### Setting the lattice parameter c of MgTi2O5 (Cmcm) by adjusting the share of Ti replaced by Sn

Question: for which share of Ti replaced by Sn is the lattice parameter c of MgTi2O5 (Cmcm) equal to 10.111 Å, within 0.006 Å? I settle it with calculations at the LDA level in Quantum ESPRESSO 7.5. Runs are only possible at 0, 25, 50, 75 and 100 %.

Starting at 75 %, I get 10.092 Å.

Too low. I need a second run to see which way to move, and at 100 % I obtain 10.124 Å. No setting meets the tolerance. 75 % and 100 % are neighbours and bracket the target of 10.111 Å, yet both miss it. I take 100 % as the closest, with 10.124 Å, and note that linear interpolation puts the target at about 90 %.